# ZrPbSeO2 (P4mm): finding the biaxial strain in the (100) plane that gives a chosen minimum direct gap

At which biaxial strain in the (100) plane does the minimum direct gap of ZrPbSeO2 (P4mm) come to 3.823 eV, within 0.006 eV? I answered this with PBE0@PBE calculations in GPAW. I took the crystal structures as relaxed with PBE and did not relax them again. The available settings are -2, -1, 0, +1 and +2 %. No runs are possible between or beyond these values.

The first run, at 0 %, gave 3.917 eV. The value is too high, and one run alone does not show the direction. A second run at -2 % gave 3.946 eV. Wrong direction. On the other side, at +1 %, I got 3.887 eV. Since the last step helped but fell short, I moved on to +2 %, which gave 3.820 eV. Since this lies within the tolerance, no further runs were needed. The search took four runs in total. Between the runs, an interpolation puts the exact value of 3.823 eV at about +1.96 %.